## Matching a target minimum direct gap within crystals of four elements

Candidates from 13 crystals of four elements are calculated one by one with PBE in Quantum ESPRESSO 7.5 until one has a minimum direct gap of 3.769 eV within 0.100 eV.

Values of formation energy for all candidates, taken from earlier calculations, are as follows.

```json
[
  {"candidate": "Ta4AgBiO12 (P-1)", "formation energy (eV/atom)": -2.30},
  {"candidate": "K2NbBiO6 (Fm-3m)", "formation energy (eV/atom)": -1.79},
  {"candidate": "YSc2AlN4 (I-4m2)", "formation energy (eV/atom)": -1.48},
  {"candidate": "BaSrZr2O6 (Fm-3m)", "formation energy (eV/atom)": -3.27},
  {"candidate": "CsSrBrCl2 (P4/mmm)", "formation energy (eV/atom)": -2.27},
  {"candidate": "ScNbSn2O6 (Amm2)", "formation energy (eV/atom)": -2.27},
  {"candidate": "Y6AlGaN8 (C2/m)", "formation energy (eV/atom)": -1.33},
  {"candidate": "LiNbGeO5 (Pnma)", "formation energy (eV/atom)": -2.22},
  {"candidate": "KYTeS (R3m)", "formation energy (eV/atom)": -1.64},
  {"candidate": "Sc2AlIn2N5 (Imm2)", "formation energy (eV/atom)": -0.78},
  {"candidate": "Pb8TeSeS6 (R-3m)", "formation energy (eV/atom)": -0.53},
  {"candidate": "Ba3MgP2O (P4/mmm)", "formation energy (eV/atom)": -1.24},
  {"candidate": "Sr2ZrHfO6 (P2_1/c)", "formation energy (eV/atom)": -3.34}
]
```

Since earlier results for crystals of four elements show that a higher formation energy mostly goes with a smaller minimum direct gap, the choice follows this trend. The first candidate, Sc2AlIn2N5, gives 1.418 eV. This is too low, so a crystal with a lower formation energy follows: LiNbGeO5 (−2.22 eV/atom), which gives 3.763 eV. This result is within tolerance of the target, so this is the crystal sought.